Which of the crystals that contain gallium has the band gap we are after

Here is the search for a band gap of 2.01 eV, within 0.10 eV, among 11 crystals that contain gallium. Each candidate was calculated in turn with r2SCAN in GPAW. Relaxation of the structures was done earlier, with PBE.

The mean atomic mass was already known for every candidate, as listed below.

| candidate | mean atomic mass (u) |
|---|---|
| GaInO3 (Pnma) | 46.5 |
| YMgGaO4 (I4mm) | 35.3 |
| GaIn2P3 (Cc) | 65.4 |
| CsKGaAgF6 (F-43m) | 46.4 |
| AlGa5As6 (Cm) | 68.8 |
| AlGa2InAs2N2 (Pm) | 57.4 |
| GaInAsN (P3m1) | 68.4 |
| Al2Ga2Sb3As (Fmm2) | 79.2 |
| GaHgS2Cl (P2/m) | 74.0 |
| GaAlAs2 (P3m1) | 61.6 |
| AlGaBi2 (P3m1) | 128.7 |

Among crystals that contain gallium, a higher mean atomic mass has mostly gone with a smaller band gap in earlier results. That steered which candidate I picked next.

1. First up was GaIn2P3, with a result of 1.24 eV.
2. That is too low, so the next candidate needed a lower mean atomic mass: GaInO3, with 46.5 u. It gave 2.07 eV.

This one fits, and the search ended after two runs.